**Identification of a crystal of prescribed formation energy among crystals that contain hafnium**

For 12 crystals that contain hafnium, the formation energy is computed one by one with PBE using Quantum ESPRESSO, until a value of −1.07 eV/atom within 0.10 eV/atom is found. The candidates are listed below together with their known mean atomic mass.

| candidate | mean atomic mass (u) |
|---|---|
| HfTiO4 (P2/c) | 48.39 |
| HfTi2V2Si3 (Pm) | 57.55 |
| HfPtGe2 (Pmn2_1) | 129.71 |
| ZrHf3V2Re6 (P3m1) | 153.82 |
| ZrHfW4 (F-43m) | 167.51 |
| ZrHf2TiCu4Si8 (I4mm) | 60.93 |
| ZrHfTi2O8 (P2/m) | 41.12 |
| HfZnF6 (Fm-3m) | 44.73 |
| ZrHfTi2S8 (Pm) | 51.83 |
| HfTiVN3 (Imm2) | 53.22 |
| HfNb2CN2 (I4/mmm) | 67.39 |
| Sr2HfPbO6 (P4/mmm) | 65.69 |

Earlier results for crystals that contain hafnium show that a higher mean atomic mass mostly goes with a higher formation energy. This is used to guide the choice of candidates.

For ZrHf3V2Re6, the first candidate, a formation energy of −0.41 eV/atom is calculated. Since the result is too high, a lower mean atomic mass is required. The candidate HfNb2CN2 (67.39 u) gives −1.03 eV/atom. This crystal is accordingly taken as the one that was looked for, and no further crystals are examined.